Calculations with PBE+D3(BJ) in VASP 6.6.1 were used to find the biaxial strain in the (0001) plane at which TiMoSe3S (P3m1) attains a mean nearest-neighbour distance of 2.4927 Å, within 0.0010 Å. No settings other than -3, -2, -1 and 0 % can be used in the calculations.

The calculation at 0 %, the first of the series, gave 2.4960 Å.

The result up to this point was too high. This, together with the fact that stretching a crystal usually moves its atoms apart, led to -1 % being calculated next, and 2.4886 Å was obtained.

The search was concluded without success. Neighbouring settings -1 % and 0 % give results on either side of 2.4927 Å, but outside the tolerance. A linear estimate puts the target at roughly -0.4 %, while the best available result is 2.4960 Å, for 0 %.